Adjusting the biaxial strain in the (001) plane to reach a set volume per atom in PtIrGe2 (Pmn2_1)

We sought the biaxial strain in the (001) plane at which the volume per atom of PtIrGe2 (Pmn2_1) reaches 15.861 Å³ to within 0.020 Å³, using r2SCAN calculations in VASP 6.6.1. Runs are available at -1.6, -0.8, 0, +0.8 and +1.6 % and at no other settings.

An initial calculation at -0.8 % returned 15.807 Å³. The current result was too low, and given that stretching a crystal usually gives it more volume, the appropriate next setting was +0.8 %. This run returned 16.056 Å³. Since the target falls between the values obtained at -0.8 % and +0.8 %, we chose 0 %, which lies between them, and obtained 15.930 Å³. Although the target of 15.861 Å³ is bracketed by the results for -0.8 % and 0 %, two neighbouring settings, neither lies within the tolerance, so the search stops without a match. The closest result is 15.807 Å³, obtained with -0.8 %. Interpolating linearly, the target would be reached at roughly -0.45 %.